Which of 15 crystals of three elements has an electronic permittivity of 3.293, within 0.090? Calculations with r2SCAN+D3(BJ)-ATM in the unnamed plane-wave code, one candidate at a time, can find out. These values rest on structures that had already been relaxed with a different method, r2SCAN.

Each candidate's minimum direct gap has been calculated before, and the values are listed below.

<table>
<tr><th>candidate</th><th>structure</th><th>minimum direct gap (eV)</th></tr>
<tr><td>HfTiO4</td><td>Pmc2_1</td><td>3.5</td></tr>
<tr><td>Ba3P2O8</td><td>R-3m</td><td>6.0</td></tr>
<tr><td>HfTi3O8</td><td>C222</td><td>2.7</td></tr>
<tr><td>Si5GeN8</td><td>I-4</td><td>4.5</td></tr>
<tr><td>NbAlO4</td><td>C2/m</td><td>4.3</td></tr>
<tr><td>Ge2SiN4</td><td>Cc</td><td>3.3</td></tr>
<tr><td>Sc2Ge2O7</td><td>C2/m</td><td>5.2</td></tr>
<tr><td>HfSn3O8</td><td>C222</td><td>3.2</td></tr>
<tr><td>Ba3Ta2O8</td><td>R-3m</td><td>5.3</td></tr>
<tr><td>HfSi3O8</td><td>C222</td><td>5.7</td></tr>
<tr><td>LaNbO4</td><td>C2/m</td><td>4.1</td></tr>
<tr><td>Ba3As2O8</td><td>R-3m</td><td>5.4</td></tr>
<tr><td>MgZnO2</td><td>Pmc2_1</td><td>2.7</td></tr>
<tr><td>Sr3Ta2O8</td><td>R-3m</td><td>4.9</td></tr>
<tr><td>ScCuS2</td><td>I-42d</td><td>1.5</td></tr>
</table>

Earlier results for crystals of three elements show that those with a larger minimum direct gap mostly have a lower electronic permittivity, which helps guide the choice.

To begin, Sc2Ge2O7 is calculated. Its electronic permittivity is 3.577. Above the target, then. Next in line is Ba3As2O8, chosen for its larger minimum direct gap of 5.4 eV, and it gives 3.289. This is the crystal the search was looking for, found after two runs.